The aim is to find, among 11 crystals of space group R3, one with a longitudinal speed of sound of 5.49 km/s, within 0.10 km/s. Candidates are calculated one by one with PET-OMat-S in UPET 0.3.1.

The table lists the volume per atom of every candidate, taken from earlier calculations.

| candidate | volume per atom (Å³) |
|---|---|
| Mg2ZrSnS6 | 21.587 |
| NbV3W2C3 | 12.052 |
| Ru4Ge3Sn | 15.394 |
| Zr3Hf3AlSn | 21.506 |
| TiFe2RuO6 | 10.715 |
| NaFeBi2O6 | 14.063 |
| InCo3O6 | 9.690 |
| ScRuBi2O6 | 13.420 |
| ScAl5N6 | 11.197 |
| CrW3Mo2N6 | 9.839 |
| Fe2RuBiO6 | 11.967 |

The choice follows a trend seen in earlier results for crystals of space group R3: where the volume per atom is larger, the longitudinal speed of sound is mostly lower.

First calculated: Zr3Hf3AlSn, at 4.14 km/s. To bring the value up, NaFeBi2O6 is taken next, with a smaller volume per atom of 14.063 Å³. It gives 4.77 km/s. Too low. The next choice is Fe2RuBiO6, whose volume per atom is smaller at 11.967 Å³. It yields 5.45 km/s. This meets the target: Fe2RuBiO6, with 5.45 km/s.